### Screening crystals that contain fluorine for a wanted minimum direct gap

Here there are 14 crystals that contain fluorine, and the goal is the one whose minimum direct gap comes to 6.472 eV, within 0.200 eV. Each candidate is calculated separately with r2SCAN, using GPAW.

The table below gives the mean atomic mass, which we already have for each candidate.

| candidate | structure | mean atomic mass (u) |
|---|---|---|
| MgF2 | Pa-3 | 21 |
| BaMgAsF | P4/nmm | 64 |
| Cs3PdF5 | P4/mbm | 67 |
| Ag5Br4F | I4/mmm | 88 |
| Sr4Cl5F3 | P-43m | 49 |
| CuBiF4 | R-3m | 58 |
| ScCuNF | P3m1 | 35 |
| RbCaCO3F | P-6m2 | 29 |
| Pb3IF5 | Cmc2_1 | 94 |
| KAsF6 | R-3 | 29 |
| K2GeF6 | Fm-3m | 29 |
| Rb2KScF6 | Fm-3m | 37 |
| KInF4 | I-4m2 | 38 |
| K2InAgF6 | Fm-3m | 41 |

Earlier results for crystals that contain fluorine show that a higher mean atomic mass mostly goes with a smaller minimum direct gap, and we use that to pick the next candidate.

1. Beginning with Ag5Br4F, we get a minimum direct gap of 1.502 eV.
2. The value is too low. The next choice is therefore K2InAgF6, which has a lower mean atomic mass of 41 u, and its result is 2.063 eV.
3. Since that is too low, MgF2, with a lower mean atomic mass of 21 u, is next. Result: 8.000 eV.
4. We're above the target, so we pick ScCuNF, whose mean atomic mass of 35 u is higher. That gives 1.677 eV.
5. We're below the target, so we pick KAsF6, whose mean atomic mass of 29 u is lower. That gives 6.407 eV.

That settles it: this crystal is the one we were looking for.